Calculations with HSEsol in VASP, one candidate at a time, look for a minimum direct gap of 2.9 eV within 0.2 eV among 12 crystals that contain cadmium. Prior structure relaxation: PBE.

The candidates with their known mean atomic mass:

| candidate | structure | mean atomic mass (u) |
|---|---|---|
| Mg2Cd2TeS3 | P3m1 | 62.2 |
| ZnCdO2 | P-4m2 | 52.4 |
| Cd6Te2SeS3 | P31m | 92.1 |
| Li6CdCl8 | Fm-3m | 29.2 |
| ZnCdHgTe3 | P3m1 | 126.9 |
| HgCdTe2 | P6_3mc | 142.1 |
| CdPbTeSe | P3m1 | 131.5 |
| MgCdSe2 | P3m1 | 73.7 |
| CdPdO2 | Pmna | 62.7 |
| CdTiO3 | R-3 | 41.7 |
| Zn4CdSe5 | I-4m2 | 76.9 |
| MgZn5Cd2Se8 | P3m1 | 75.5 |

Among crystals that contain cadmium, those with a higher mean atomic mass have mostly had a smaller minimum direct gap in earlier results, which guides the search. For Mg2Cd2TeS3, the first candidate, minimum direct gap is 1.0 eV. Since the target is undershot, the next candidate is Li6CdCl8, whose mean atomic mass is lower at 29.2 u, and it returns 5.5 eV. By a straight line through the last two results, the target lies near a mean atomic mass of 48.3 u. ZnCdO2, at 52.4 u, comes nearest and gives 1.3 eV. Linear estimate for mean atomic mass: about 43.6 u. Next CdTiO3, the nearest remaining at 41.7 u: 4.5 eV. No match found. The wanted crystal should have a mean atomic mass from 41.7 u to 52.4 u, and none of the remaining candidates lies there. The nearest result was that of ZnCdO2, 1.3 eV.